Calculations with r2SCAN+rVV10 in VASP are run on one candidate at a time to find which of 9 crystals that contain niobium has a band gap of 3.656 eV, within 0.100 eV. The calculations start from crystal structures that had previously been relaxed with PBE.

The known mean atomic masses of the candidates are given in the table that follows.

```
candidate	mean atomic mass (u)
NbAsO4 (Cmcm)	38.64
Nb2Si (antifluorite)	71.30
Nb3N2 (R-3m)	61.35
NbPO5 (P4/nmm)	29.12
ZrNbPb2O6 (P4/mmm)	69.45
TaNbO5 (Pmn2_1)	50.55
NbN (I4_1md)	53.46
Li2TaNbO6 (R3)	38.37
TaNbP2 (P-6m2)	83.95
```

For crystals that contain niobium, earlier results show that the mean atomic mass and the band gap mostly move in opposite directions, with a higher mean atomic mass usually meaning a smaller band gap. This pattern guided which candidates were tried.

The search starts with NbN, whose band gap comes out at 0.514 eV. Being below the target, this calls for a lower mean atomic mass. The next candidate is therefore NbPO5, whose mean atomic mass of 29.12 u leads to 3.681 eV. That result matches the target of 3.656 eV, so this crystal is the one that was sought.